# Setting the volume per atom of GeSnPb6 (P-42m) by means of biaxial strain in the (001) plane

At which biaxial strain in the (001) plane does the volume per atom of GeSnPb6 (P-42m) come to 41.026 Å³, within 0.030 Å³? The search answers this with PBE calculations in SIESTA. Calculations are available only at -0.75, 0, +0.75 and +1.5 %.

A first calculation at 0 % yields 40.847 Å³.

A result that is too low calls for a change of setting. The change is chosen because stretching a crystal usually gives it more volume. +0.75 % is taken next. It yields 41.037 Å³. The tolerance is met. The search took two runs in total.